Finding the pressure that gives La2ScAlO6 (P4/mmm) the right mean nearest-neighbour distance

To settle which pressure yields a mean nearest-neighbour distance of 2.02 Å for La2ScAlO6 (P4/mmm), within 0.01 Å, a series of PET-OMAD-S calculations was run in UPET. Because runs can only be performed at 0, 5, 10 and 20 GPa, the question comes down to choosing among these settings.

Starting at 0 GPa, the calculation returns 2.08 Å. So far the result is too high. Physics offers a guide here: pressure usually brings the atoms closer together. Following that hint, the next run uses 5 GPa and yields 2.06 Å. The direction was right and the distance too short. Going on to 20 GPa gives 2.02 Å. This is within the tolerance of the target value, so no further runs are needed.